Calculations with PET-OMat-S in UPET determine the Young's modulus of 9 crystals that contain tellurium, one at a time, until one comes to 48.4 GPa, within 2.0 GPa.

Earlier calculations give the volume per atom for every candidate, as listed below.

| candidate | structure | volume per atom (Å³) |
|---|---|---|
| Cd4Te2SeS | R3m | 32.0 |
| NiTe | NiAs type | 18.4 |
| NaSbTe2 | R-3m | 32.4 |
| Ru3Te5Se | Cm | 23.4 |
| Ge3Sn2Te4Se | Cm | 29.6 |
| Zn2HgTe3 | P1 | 28.6 |
| Cd5Te2S3 | R3m | 30.0 |
| LiGaTe2 | I-42d | 30.8 |
| CdSnTeSe | P3m1 | 35.5 |

Earlier results for crystals that contain tellurium show that those with a larger volume per atom mostly have a lower Young's modulus. This trend guided the choice of candidates.

CdSnTeSe comes first and gives a Young's modulus of 22.2 GPa. The target lies above this value, so LiGaTe2, at a smaller volume per atom of 30.8 Å³, is calculated next: 36.5 GPa. A straight line through the last two points suggests a volume per atom of about 26.9 Å³, so Zn2HgTe3, with 28.6 Å³, is next. It gives 45.9 GPa. This is too low, so a crystal with a smaller volume per atom is next: Ru3Te5Se, at 23.4 Å³. It gives 116.7 GPa. The results so far and the rule guiding the search place the wanted crystal at a volume per atom between 23.4 Å³ and 28.6 Å³. No untried candidate falls in this range. The closest result was that of Zn2HgTe3, at 45.9 GPa.